**A crystal with a set formation energy, sought among crystals that contain germanium**

Sought: which of 14 crystals that contain germanium has a formation energy of −2.27 eV/atom, within 0.10 eV/atom. The formation energy is calculated with MACE-MPA-0 in MACE, one candidate at a time. Known mean nearest-neighbour distance of the candidates, from previous calculations:

```
candidate,structure,mean nearest-neighbour distance (Å)
SiGe6O8,P6_3mc,1.8368
Hf3Ge4Sn,P-43m,2.6478
Si2Ge5C,P3m1,2.2522
Si5GeN8,Pm,1.7473
MgAg2GeSe4,Aem2,2.5041
InGeBiSe4,I-4m2,2.8293
FeGe,P2_13,2.3672
GeSnS4,Cmmm,2.4535
Si3GeO8,Cmmm,1.7911
ZrTiGe2O8,P2/m,1.9449
SiGeO4,Pmn2_1,1.8291
W5Si6Ge4,Cm,2.6217
Ru8Si7Ge,R3,2.4137
Al4Ga4Si3GeO20,P1,1.7448
```

Among crystals that contain germanium, a larger mean nearest-neighbour distance has mostly gone with a higher formation energy in earlier results. The choice is guided by this.

1. For GeSnS4, taken first, the formation energy is −0.07 eV/atom.
2. Too high. Next comes Al4Ga4Si3GeO20, whose mean nearest-neighbour distance is smaller (1.7448 Å). Result: −2.62 eV/atom.
3. A linear estimate from the last two results places the target near a mean nearest-neighbour distance of 1.8421 Å. The closest remaining candidate, SiGe6O8 at 1.8368 Å, gives −1.63 eV/atom.
4. The last two results, joined by a straight line, point to a mean nearest-neighbour distance of about 1.7773 Å. Nearest among those left is Si3GeO8 (1.7911 Å), which gives −2.52 eV/atom.
5. Too low. Next comes SiGeO4, whose mean nearest-neighbour distance is larger (1.8291 Å). Result: −2.26 eV/atom.

With this, a crystal matching the target of −2.27 eV/atom is identified. The search ends here.